Selecting from crystals of space group Pm-3m by linear thermal expansion coefficient at 300 K

This search covers 10 crystals of space group Pm-3m and targets a linear thermal expansion coefficient at 300 K of 35 ×10⁻⁶/K within 1 ×10⁻⁶/K. The linear thermal expansion coefficient at 300 K is calculated for each candidate in turn, with PBEsol in VASP 6.6.1. Earlier calculations provide the following shear moduli for the candidates.

```
candidate,shear modulus (GPa)
Ca3CdO4,73.5
BaB6,134.0
CaB6,84.2
SrB6,111.7
K4HF3,16.4
SrCa3Te4,24.1
La3PbTe4,21.9
LaRh3B,71.9
SrCa3Se4,32.8
Ti3CdC,108.7
```

In earlier results for crystals of space group Pm-3m, candidates with a higher shear modulus were mostly those with a smaller linear thermal expansion coefficient at 300 K. This informs which one we try next. The first candidate is La3PbTe4, with a linear thermal expansion coefficient at 300 K of 13 ×10⁻⁶/K. Since the value falls short, we try K4HF3, whose shear modulus is lower at 16.4 GPa. It gives 36 ×10⁻⁶/K. This crystal fits the search, and no further candidates need to be checked.